For GeSe (Pnma), we vary the strain along [010] under uniaxial stress until the band gap matches 0.72 eV within 0.01 eV. All runs use LDA in GPAW with local orbitals. All calculations use structures that we first relax with r2SCAN+rVV10. The available settings are limited to -1.5, -0.75, 0, +0.75 and +1.5 %.

The first run, at 0 %, gives 0.78 eV. Since one run alone does not reveal the direction and the value is too high, we try -0.75 % next and obtain 0.72 eV. This lies within the tolerance of the target, and the search ends here.